### Finding a crystal with the wanted Debye temperature among crystals of four elements

Using SevenNet-0+D3(BJ) in SevenNet 0.13.0, we go through 9 crystals of four elements one by one, looking for a Debye temperature of 547.1 K within 20.0 K.

From earlier calculations, the mean nearest-neighbour distance is already known for every candidate:

| candidate | structure | mean nearest-neighbour distance (Å) |
|---|---|---|
| Mg2HfSiO6 | R3 | 1.89 |
| MnZnCd2Te4 | Cm | 2.70 |
| AlInCdO4 | R3m | 2.01 |
| SrLi3InTe4 | P-43m | 2.86 |
| ZrTi3S4O4 | Cm | 2.03 |
| Y4HfSi3O14 | R-3m | 1.92 |
| Cd2HgSeS2 | Imm2 | 2.57 |
| MgZnSn2O6 | R3 | 2.05 |
| NaTi2BiO6 | Fm-3m | 2.09 |

Past results for crystals of four elements point the way: a larger mean nearest-neighbour distance has mostly come with a lower Debye temperature, and the choice follows from that.

The first candidate is SrLi3InTe4, and its Debye temperature comes out as 149.4 K. Below the target. NaTi2BiO6 has a smaller mean nearest-neighbour distance, 2.09 Å, and gives 549.6 K. That matches the target of 547.1 K, and the search ends after two runs.